Searching crystals of space group I4/mcm for a target volume per atom

Which of 11 crystals of space group I4/mcm had a volume per atom of 11.07 Å³, within 0.60 Å³? To find out, we calculated the volume per atom of one candidate at a time, using PET-OMAD-S in UPET.

The mean atomic mass of each candidate was known beforehand and is listed below.

| candidate | mean atomic mass (u) |
|---|---|
| SrSnO3 | 51 |
| AlPt3 | 153 |
| LiHF2 | 11 |
| NaInTe2 | 98 |
| KHF2 | 20 |
| NaHF2 | 15 |
| CaTiO3 | 27 |
| Y5Ni2Bi | 96 |
| LaAlO3 | 43 |
| Cr2B | 38 |
| Nb5Sn3 | 103 |

Our choice was guided by earlier results for crystals of space group I4/mcm. In those, a higher mean atomic mass had mostly come with a larger volume per atom.

1. As the first candidate we took Y5Ni2Bi. The result was 24.20 Å³.
2. The last value was too high, so we looked for a lower mean atomic mass. With 11 u, LiHF2 fit, and it gave 7.67 Å³.
3. Using a linear estimate from the last two results, we expected the target at a mean atomic mass of about 28 u. Among the remaining candidates, CaTiO3 was nearest, at 27 u. It gave 11.04 Å³.

Since this matched the target of 11.07 Å³ closely enough, we had found the crystal we wanted.